Among 12 crystals of space group P-3m1 that contain sulfur, I look for one whose lattice parameter a is 3.910 Å within 0.020 Å. Each candidate gets its own LDA calculation in CP2K.

I start from the known mean atomic mass of the candidates, listed here.

```json
[
  {"candidate": "Al2SeS", "mean atomic mass (u)": 41.25},
  {"candidate": "In2S3", "mean atomic mass (u)": 65.16},
  {"candidate": "Zn3Se2S", "mean atomic mass (u)": 64.36},
  {"candidate": "Ga2S3", "mean atomic mass (u)": 47.13},
  {"candidate": "ZnPb2Te2S", "mean atomic mass (u)": 127.84},
  {"candidate": "Cd3Se2S", "mean atomic mass (u)": 87.87},
  {"candidate": "GaInS2", "mean atomic mass (u)": 62.17},
  {"candidate": "GeSn3Se6S2", "mean atomic mass (u)": 80.56},
  {"candidate": "Mo2TeS3", "mean atomic mass (u)": 69.28},
  {"candidate": "SnSeS", "mean atomic mass (u)": 76.58},
  {"candidate": "Ga2SeS", "mean atomic mass (u)": 62.62},
  {"candidate": "In2SeS", "mean atomic mass (u)": 85.17}
]
```

Among crystals of space group P-3m1 that contain sulfur, a higher mean atomic mass has mostly gone with a larger lattice parameter a in earlier results, and this guides my choice. First I calculate GeSn3Se6S2 and get 3.710 Å. Below the target. A crystal with a higher mean atomic mass comes next, Cd3Se2S with 87.87 u, giving 3.904 Å. This is the crystal I was looking for, so the search ends here.